The task in this entry is to find, among 12 films that contain selenium, one whose ionisation energy is 4.72 eV within 0.05 eV. Each candidate is calculated separately with LDA in CP2K. Earlier calculations give the following values of band gap for the candidates.

```
candidate         crystal structure                    film  band gap (eV)
Cd2TeSe(11-20)                 P3m1                   4.5 Å            2.3
Zn2SeS(11-20)                   R3m                   7.8 Å            2.2
ScBSe3(100)                   I-4m2                   3.6 Å            0.4
Sc2GeTe3Se(010)                Imm2                   8.7 Å            0.2
SnPb4Se5(010)                  R-3m                   4.3 Å            1.2
Sn2SeS(100)                  Pmn2_1                   8.2 Å            0.9
Zr3Si3Se4O8(001)                  –  8 Å, Se at the surface            0.3
SnSe(110)                 rock salt                  12.6 Å            0.3
Sn3Te2Se(010)                  C2/m                  13.1 Å            0.4
Pb5SeS4(110)                 I4/mmm                   5.9 Å            1.2
AlTlSeS(11-20)                  R3m                   5.5 Å            1.9
Zn2TeSe(11-20)                 P3m1                   4.1 Å            2.9
```

For films that contain selenium, earlier results show that a higher ionisation energy mostly comes with a larger band gap. This guides my choice among the candidates.

I start with ScBSe3(100) and obtain 5.17 eV. Too high. I therefore pick Sc2GeTe3Se(010), whose band gap is smaller at 0.2 eV, and obtain 4.72 eV. This crystal meets the target of 4.72 eV, so the search ends here.